The target is a mean nearest-neighbour distance of 2.0274 Å for Sr3V2O7 (I4/mmm), with a tolerance of 0.0030 Å. The share of Sr replaced by Ca is varied between runs, each calculated with r2SCAN in the unnamed code. At settings other than 0, 33.3, 50, 83.3 and 100 %, no runs could be done.

The calculation at 100 % serves as a starting point and gives 2.0138 Å. At the outermost setting the first result falls short of the target. The remaining candidates all lie on one side of it, so 50 % follows, with the result 2.0481 Å. Drawing a straight line through the two most recent results gives an estimate of about 80 %. At the nearest available setting, 83.3 %, the value is 2.0273 Å. The deviation from the target is now within the tolerance, and the search is concluded.